## Screening crystals of space group P3m1 that contain selenium for a given elastic constant C33

Among 16 crystals of space group P3m1 that contain selenium, we look for one whose elastic constant C33 is 34.68 GPa, to within 3.00 GPa. Each candidate is calculated separately with PBE, using GPAW.

The table below summarizes the formation energy of each candidate, taken from earlier calculations.

```
candidate,formation energy (eV/atom)
Cd2HgSeS2,-0.493
SnPb2SeS2,-0.503
Zn2HgTeSe2,-0.467
CdHgSeS,-0.412
MgZnSe2,-0.973
Zn2CdSe3,-0.664
Zn4Te2SeS,-0.560
ZnCd2SeS2,-0.650
Mg3TeSeS,-1.157
GeSn2Te2Se,-0.254
ZnHgSe2,-0.447
Ge2SnTeSe2,-0.238
Zn2CdTeSe2,-0.581
Zn2SeS,-0.754
Zn5CdSeS5,-0.758
Cd4TeSe2S,-0.570
```

To choose among the candidates, we use a trend seen in earlier results for crystals of space group P3m1 that contain selenium: those with a higher formation energy mostly show a lower elastic constant C33.

We start the search with Cd4TeSe2S and obtain 71.21 GPa.

That lies above the target, so we look for a higher formation energy. The choice is Ge2SnTeSe2, whose formation energy is -0.238 eV/atom, and the result is 34.87 GPa.

At 34.87 GPa, Ge2SnTeSe2 is close enough to 34.68 GPa, and the search is complete after two runs.